For LiF (rock salt), the pressure is varied until the band gap reaches 10.28 eV, within 0.09 eV. Each value comes from LDA in ABINIT 10.8.3. The calculations can be run at 0, 5, 10 and 20 GPa and at no other settings.

We start at 0 GPa and obtain 9.75 eV. 5 GPa is tried next and gives 10.29 eV. It was the only direction left, because the first run used an extreme setting and its value was too low. That is close enough to the target of 10.28 eV, and no further runs are needed.